### Selecting one of the point defects in crystals that contain indium by its change in volume per atom

Among 10 point defects in crystals that contain indium, the aim is to find one whose change in volume per atom is 0.704 %, within 0.060 %. Each candidate is calculated in turn with GFN1-xTB using tblite 0.8.0.

Earlier calculations provide the distance to the site's neighbours for all candidates, shown in the table.

```
candidate    crystal structure                                                              defect  mean distance to neighbours (Å)
AlInAsP                    R3m                                                            12.5% Sn                             2.61
AlIn2AsP2                 P3m1                                          Mg-doped, cell of 24 atoms                             2.53
Ga3InAs4                  Amm2                                          Sn-doped, cell of 32 atoms                             2.67
Ga5In2P7                   R3m                                                            6.67% Zn                             2.51
InAs               zinc blende                                                            12.5% Re                             2.32
AlGaInP3                  Imm2                                          Sb-doped, cell of 30 atoms                             2.68
In4As3P                  P-42m  S-doped, +1.6% biaxial strain in the (001) plane, cell of 32 atoms                             2.62
Al3In2As3P2                R3m                                           S-doped, cell of 30 atoms                             2.40
In4AsP3                    R3m                                          Sb-doped, cell of 32 atoms                             2.77
In2AsP                      Cm                                          Pb-doped, cell of 24 atoms                             2.68
```

In earlier results for point defects in crystals that contain indium, distance to the site's neighbours and change in volume per atom have mostly risen together, a larger distance to the site's neighbours going with a larger change in volume per atom. This helps decide which candidate to try. For the first candidate, Mg-doped AlIn2AsP2, the result is 0.994 %. The result is above the target. The next candidate, Ga5In2P7 with 6.67% Zn, has a smaller distance to the site's neighbours of 2.51 Å and gives 0.686 %. This is the crystal the search was looking for, found after two runs.